Suppose a work function of 5.847 eV is required, within 0.050 eV. Which of 17 sheets that contain niobium provides it? We calculate candidates one at a time, using GPAW 26.7.0 with PBE. The mean nearest-neighbour distance of each candidate is known from earlier calculations and is listed in the table below.

| candidate | mean nearest-neighbour distance (Å) |
|---|---|
| TiNbWS6 | 2.44 |
| TaNb2O6 | 2.01 |
| NbSnSe2S2 | 2.57 |
| Nb3Se4 | 2.63 |
| TaNbTe2SeS | 2.59 |
| Ta2NbSnTe4Se4 | 2.70 |
| TaNb2S6 | 2.46 |
| Ta2Nb2Te4SeS3 | 2.58 |
| ZrNbWS6 | 2.47 |
| NbWSe2S2 | 2.47 |
| TaNb2Te6 | 2.79 |
| HfNb3S8 | 2.49 |
| Nb2Mo2Se3S5 | 2.46 |
| NbSn3S8 | 2.54 |
| NbSbSe4 | 2.64 |
| NbWMoS6 | 2.42 |
| NbSnTe4 | 2.84 |

Earlier results for sheets that contain niobium show that those with a larger mean nearest-neighbour distance mostly have a smaller work function. This guides the choice of the next candidate. The first candidate is NbSnSe2S2, whose work function comes out as 5.522 eV. To bring the value up, the next candidate has a smaller mean nearest-neighbour distance: NbWMoS6 (2.42 Å). It returns 5.854 eV. Since this crystal meets the target, the search is complete after two runs.